Among 14 crystals that contain indium, we look for one with an elastic constant C11 of 82.92 GPa, within 9.00 GPa. The elastic constant C11 is calculated for one candidate at a time with PBE in VASP 6.6.1. Here is the volume per atom for each candidate, as found in earlier calculations.

| candidate | volume per atom (Å³) |
|---|---|
| InAs (zinc blende) | 29.65 |
| Al4InSb5 (R3m) | 31.41 |
| BaIn2SbP (P6_3mc) | 33.06 |
| ScZnInO4 (R3m) | 13.09 |
| GaInN2 (P3m1) | 13.91 |
| Ga2In3Sb4As (R3m) | 32.52 |
| SrIn2SbP (P6_3mc) | 31.02 |
| In3Ni (P4/mmm) | 21.53 |
| ScGaInN3 (P-3m1) | 11.44 |
| InPt2 (cubic Laves) | 18.54 |
| AlIn3N4 (P3m1) | 14.68 |
| InBAsN (P3m1) | 15.31 |
| ScAl2InO6 (P-3m1) | 10.94 |
| NaInF4 (R-3m) | 13.40 |

Among crystals that contain indium, a larger volume per atom has mostly gone together with a lower elastic constant C11 in earlier results, and the search makes use of this.

The calculation for InBAsN, the first candidate, gives 205.77 GPa. The result is above the target. Turning to a crystal with a larger volume per atom, we pick InAs (29.65 Å³) and get 70.44 GPa. This is too low, so the next candidate should have a smaller volume per atom: In3Ni, with 21.53 Å³. It gives 78.11 GPa. This is close enough to the target of 82.92 GPa, so this crystal is the one the search was looking for, found after three runs.